Search for a wanted mean nearest-neighbour distance among crystals that contain germanium

We look for a crystal with a mean nearest-neighbour distance of 2.4519 Å, within 0.0300 Å, among 10 crystals that contain germanium. Candidates are calculated one at a time with MACE-MPA-0, using MACE.

The following table gives the mean atomic mass of every candidate. These values are known beforehand.

```
candidate           mean atomic mass (u)
CeTi2Ge2Sb (P4mm)                  83.81
HfGe2SnO8 (I-4)                    47.54
Zr2Hf2GeO10 (R-3m)                 51.47
HfGeO4 (I4_1md)                    52.52
Zn2GeO3 (P3m1)                     41.90
TiTaSiGe (Pmmn)                    82.38
GePbO4 (Cmmm)                      57.30
HfW3Si3Ge (Pm)                    110.86
Ge5C7 (P3m1)                       37.27
SiGe2Sn (R3m)                      73.01
```

Among crystals that contain germanium, a higher mean atomic mass has mostly gone together with a larger mean nearest-neighbour distance in earlier results, and the search uses this to choose the next candidate.

The first candidate is HfGe2SnO8, and its mean nearest-neighbour distance comes out at 1.8513 Å. Since the value is too low, the next choice is CeTi2Ge2Sb, with a higher mean atomic mass of 83.81 u. The result is 2.7850 Å. A linear estimate puts the target at a mean atomic mass of about 70.87 u. Of the remaining crystals, SiGe2Sn comes closest with 73.01 u, and its calculation gives 2.4941 Å. This is too high, so the next candidate has a lower mean atomic mass: GePbO4, whose mean atomic mass is 57.30 u. It gives 1.9705 Å. The search stops here. Based on the results collected and the rule used for the search, the crystal we are looking for should have a mean atomic mass between 57.30 u and 73.01 u, but no candidate that has not yet been tried lies in that interval. The nearest value found was 2.4941 Å, for SiGe2Sn.